Search over strain along [0001] under uniaxial stress for a target volume per atom in Zn5SeS4 (R3m)

Which strain along [0001] under uniaxial stress gives Zn5SeS4 (R3m) a volume per atom of 19.902 Å³, within 0.020 Å³? Runs with PBEsol in VASP are used to find it. Runs are available only at -2, -1, 0, +1 and +2 %.

Starting at -1 %, the calculation gives 19.753 Å³. The last result was too low. The next setting was chosen on the side indicated by a known effect. That effect is that stretching a crystal usually gives it more volume. With 0 %, the value is 19.853 Å³. The direction was right, and the step was too small. At +1 %, further on, the result is 19.953 Å³. The result for 0 % lies on one side of 19.902 Å³, and the result for +1 % lies on the other. No setting lies between 0 % and +1 %. Neither result is close enough. The nearer result belongs to 0 % and is 19.853 Å³. A linear estimate for the target setting is about +0.5 %.